For CrWN2 (Pmm2), I searched for the biaxial strain in the (001) plane that gives a Fermi velocity of 3.284 ×10⁵ m/s, within 0.007 ×10⁵ m/s. The runs used AM05 in VASP. Before these calculations, the structures were relaxed with r2SCAN. The runs are limited to -1.6, -0.8, 0, +0.8 and +1.6 %.

Starting at 0 %, I got 3.314 ×10⁵ m/s. That lies above the target. A second run at +0.8 % was needed to find the direction. It gives 3.284 ×10⁵ m/s. This is close enough to 3.284 ×10⁵ m/s. The search ends after two runs.